**On the minimum direct gap of crystals of four elements and the choice of a crystal with a set value**

To find which of 15 crystals of four elements reaches a minimum direct gap of 2.692 eV to within 0.200 eV, candidates were calculated in turn using LAK as implemented in VASP 6.6.1. The atomic positions and cell shapes had been optimized beforehand with PBEsol.

For all candidates, the mean atomic mass is known beforehand, as shown below.

```
candidate	mean atomic mass (u)
ScAlMgO4 (R3m)	22.89
Zn3Cd3Se5S (P3m1)	80.02
Ti5Pt5Si2Ge3 (R3m)	99.25
Y2ScInO6 (R3)	43.36
Sr6TeCN2 (P4/mmm)	69.33
LaYAl2O6 (R32)	37.78
TaPb2BiO6 (Fm-3m)	90.03
Cd5HgSeS5 (P3m1)	83.49
Zn2SbAsO7 (C2/m)	39.95
SrSn2PbO6 (I-42m)	62.82
TiSnPb2O6 (P4/mmm)	67.70
BaTiSO2 (P4/mmm)	49.85
Cd5HgTeSe5 (P3m1)	107.09
Sc3AlGa2N6 (Cm)	32.11
Al4GaInN6 (Cm)	31.38
```

For crystals of four elements, earlier calculations indicate that the minimum direct gap is mostly smaller where the mean atomic mass is higher. The search made use of this. The first candidate is LaYAl2O6, whose minimum direct gap comes out as 5.420 eV. As the value is above the target, Zn3Cd3Se5S is chosen next for its higher mean atomic mass of 80.02 u, and it gives 1.559 eV. A straight line through the last two results puts the target at a mean atomic mass of about 67.62 u. Of the remaining candidates, TiSnPb2O6 comes closest with 67.70 u, and it gives 2.396 eV. From the last two results, a linear estimate points to a mean atomic mass of about 63.34 u. Among the crystals not yet calculated, SrSn2PbO6 lies nearest, at 62.82 u, and gives 3.015 eV. The search ended without a match. Taken together, the results and the rule that guided the search place the sought crystal at a mean atomic mass between 62.82 u and 67.70 u, yet none of the remaining candidates falls within that interval. The closest value obtained was that of TiSnPb2O6, at 2.396 eV.